Which biaxial strain in the (001) plane gives FeCoNiPt (Pmmm) a mean nearest-neighbour distance of 2.5712 Å within 0.0050 Å? Runs with PBE in VASP answer this. Only the settings -2, -1, 0, +1 and +2 % are available for runs.

At 0 % the value is 2.5802 Å.

As stretching a crystal usually moves its atoms apart, a value that is too high points to -2 %. That run gives 2.5287 Å.

The runs at -2 % and 0 % bracket the target. Next, -1 % between them, giving 2.5545 Å.

Search ended without a match. Results for the adjacent settings -1 % and 0 % enclose 2.5712 Å but are outside tolerance. 0 % comes closest with 2.5802 Å, and a straight line between the two crosses the target near -0.4 %.